Which of 8 crystals that contain indium has a formation energy of -1.153 eV/atom, within 0.040 eV/atom? We calculate the formation energy one candidate at a time with LDA in the unnamed plane-wave code. The table below lists the volume per atom for each candidate, taken from earlier calculations.

| candidate | structure | volume per atom (Å³) |
|---|---|---|
| In4S3 | Pnnm | 23.849 |
| AlInO3 | cubic perovskite | 9.635 |
| In2CdSnO6 | P-6m2 | 13.272 |
| InCo4Sn2Sb | I4/mmm | 16.095 |
| InBiSO2 | I4mm | 15.938 |
| Sc3In2N5 | R-3m | 11.402 |
| InBiTeO2 | I4mm | 18.230 |
| InBiSeO2 | I4mm | 16.781 |

Past results for crystals that contain indium point the way: a larger volume per atom has mostly come with a higher formation energy, and the choice follows from that. First up is AlInO3, with a formation energy of -2.176 eV/atom. Below the target. InBiSO2 has a larger volume per atom, 15.938 Å³, and gives -1.167 eV/atom. This crystal meets the requirement, which finishes the search after two runs.